**Identification of a crystal with a prescribed electron affinity among films with (11-20) faces**

Which of 11 films with (11-20) faces has an electron affinity of 3.9 eV, within 0.1 eV, is examined here with revPBE in SIESTA, the electron affinity being calculated for one candidate at a time. The crystal structures had previously been relaxed with PBEsol. Values of the band gap are available from earlier calculations for all candidates and are collected in the table below.

| candidate | crystal structure | film | band gap (eV) |
|---|---|---|---|
| CaFeSO(11-20) | P6_3mc | 7.5 Å | 0.203 |
| CdHgTeS(11-20) | R3m | 6.6 Å | 1.554 |
| B2PN(11-20) | P3m1 | 8.6 Å | 0.848 |
| ScAlInN3(11-20) | P3m1 | 6.2 Å | 0.391 |
| In2AsN(11-20) | P3m1 | 3.9 Å | 1.617 |
| MgSnAs2(11-20) | R3m | 4.3 Å | 1.363 |
| GeTe(11-20) | R3m | 12.5 Å | 0.631 |
| HgCdSe2(11-20) | P3m1 | 8.7 Å | 1.431 |
| GaAl3N4(11-20) | P3m1 | 7.8 Å | 2.560 |
| LuYO3(11-20) | P3m1 | 5.4 Å | 2.608 |
| ScAlN2(11-20) | P3m1 | 5.0 Å | 1.865 |

Among films with (11-20) faces, a larger band gap has been found in earlier results to go mostly with a smaller electron affinity, and the selection was guided accordingly.

Calculation of B2PN(11-20) as the first candidate yields 3.7 eV.

The value is too low, and GeTe(11-20), having a smaller band gap of 0.631 eV, is therefore examined. It gives 3.8 eV.

The target of 3.9 eV is reached by GeTe(11-20), which gives 3.8 eV.